## Uniaxial stress of CsErSe4 (P4/nbm) as a function of strain along [001] under uniaxial stress

This experiment determines, with PBEsol in the unnamed plane-wave code, the strain along [001] under uniaxial stress at which CsErSe4 (P4/nbm) has a uniaxial stress within 0.1 GPa of −1.0 GPa. The protocol allows calculations at -1.6, -0.8, +0.8 and +1.6 % and at no intermediate or further settings.

At +1.6 % the first result is 0.9 GPa. The current result is too high. It is known that more stretching needs more tensile stress, so the search moves to −0.8 %, where the value is −0.4 GPa. Estimate (straight line through the last two runs): about −1.91 %. Next run at −1.6 %, nearest available. Result: −0.9 GPa. That lies within the tolerance, and no further runs are needed.